**Tuning the minimum direct gap of TlAgI2 (I4/mcm) by biaxial strain in the (001) plane**

Target: a minimum direct gap of 1.21 eV for TlAgI2 (I4/mcm), within 0.01 eV. Calculations with PBEsol in VASP search over biaxial strain in the (001) plane. The search is limited to runs at -1, -0.5, 0, +0.5 and +1 %.

Run one: 0 %, with 1.23 eV. This is above the target. To find the direction, a second run follows at −0.5 %, giving 1.25 eV. The last two runs, joined by a straight line, point to about +0.50 %. +0.5 % is the closest available and gives 1.21 eV. That meets the target of 1.21 eV within tolerance. The search stops here, after three runs.